Screening crystals that contain caesium for a target effective electron mass

The task is to identify, among 8 crystals that contain caesium, a crystal whose effective electron mass equals 0.429 mₑ within 0.007 mₑ. Calculations are performed with LDA in FLEUR for one candidate at a time. As a preliminary step, the crystal structures had been relaxed with PBE, and these structures were then used unchanged.

For each candidate, the band gap is already known from previous calculations, as the table shows.

```
candidate           band gap (eV)
CsLuS2 (R-3m)               1.890
Cs2IBr (P4/mmm)             3.285
CsKF2 (P4/mmm)              4.622
CsRbF2 (P4/mmm)             4.726
CsRbCd2F6 (Fm-3m)           2.885
CsNaF2 (P4/mmm)             3.697
CsAgF2 (P4/mmm)             1.262
CsPbBrCl2 (P4/mmm)          1.706
```

Among crystals that contain caesium, a larger band gap has in earlier results mostly gone together with a larger effective electron mass. The search uses this to decide which candidate to try.

As the first candidate we take CsNaF2. Its effective electron mass comes out at 0.518 mₑ. Because the last result is too high, we move to CsLuS2, whose band gap of 1.890 eV is smaller. The calculation yields 0.446 mₑ. By a straight line through the last two results, the target lies near a band gap of 1.463 eV. CsAgF2 comes closest among the rest (1.262 eV) and gives 0.430 mₑ. The crystal therefore matches the target within the tolerance and is the one the search was looking for.